Which biaxial strain in the (11-20) plane gives AlGaInN3 (P3m1) a band gap of 2.254 eV, within 0.010 eV, is the question here, and calculations with HSE06@PBE in GPAW 26.7.0 settle it. Before these calculations, the crystal structures had been relaxed with PBE. Only the settings -1.5, -0.75, 0, +0.75 and +1.5 % enter the calculations, so the answer must come from among them.

At 0 %, the first calculation yields 2.341 eV.

The first value is too high, but the way down is not yet clear. A run at -1.5 % gives 2.393 eV.

Since the last step points in the wrong direction, the search switches to +1.5 % on the other side. It gives 2.159 eV.

The target lies between the results at 0 % and +1.5 %, so the next run is at +0.75 %, between them. It gives 2.253 eV.

With this result inside the tolerance, the search concludes.

Between the runs, an interpolation places the exact value of 2.254 eV at about +0.741 %.